At which pressure does BP (zinc blende) have a minimum direct gap of 3.46 eV? A deviation of up to 0.01 eV is accepted. The search uses PBEsol calculations run in VASP 6.6.1. No runs can be made at settings other than 0, 5, 10 and 20 GPa.

The first setting is 20 GPa. It yields 3.55 eV.

The first run used a setting at one end of the range. Its result was too high. Only settings on one side now remain. The next run uses 5 GPa. It gives 3.42 eV.

The last two results define a straight line. It meets the target near 9.6 GPa. The next run is at 10 GPa, the nearest available setting, and gives 3.46 eV.

The target of 3.46 eV is met within the tolerance. The search stops here.